We had 12 films that contain nitrogen and wanted one with an ionisation energy of 5.27 eV, give or take 0.08 eV. Each candidate took its own PW91 calculation in SIESTA, one after the other. Before any of this, the crystal structures had been relaxed with PBE.

From earlier calculations we already had the band gap of each candidate, listed below.

```
candidate          crystal structure                    film  band gap (eV)
Nb3N5(001)                      Cmcm                  15.5 Å            0.9
AlGaAsN(11-20)                  P3m1                   5.4 Å            0.5
AlBN2(11-20)                    P3m1                   5.7 Å            2.4
ScAlInN3(11-20)                 P3m1                   9.4 Å            0.4
Al2PN(11-20)                    P3m1                   5.2 Å            1.4
ZnSiN2(11-20)                    R3m                   6.2 Å            1.5
ScN(001)                   rock salt                   4.5 Å            0.5
Sc2GaN3(10-10)                 P-3m1                  10.9 Å            1.0
InBPN(11-20)                    P3m1                   8.4 Å            0.5
Ga2InN3(100)                  Cmc2_1                   5.0 Å            1.1
AlGa5N6(10-10)                  P31m                  14.4 Å            2.0
Sc3Al2GaN6(11-20)                  –  9 Å, Ga at the surface            1.0
```

Among films that contain nitrogen, earlier results showed a larger band gap mostly going with a higher ionisation energy, and that guided which candidate we picked. The search began with ZnSiN2(11-20), at 5.56 eV. With the result above the target, we chose Al2PN(11-20), which had a smaller band gap at 1.4 eV, and got 5.27 eV. That matched the target of 5.27 eV, and the search ended after two runs.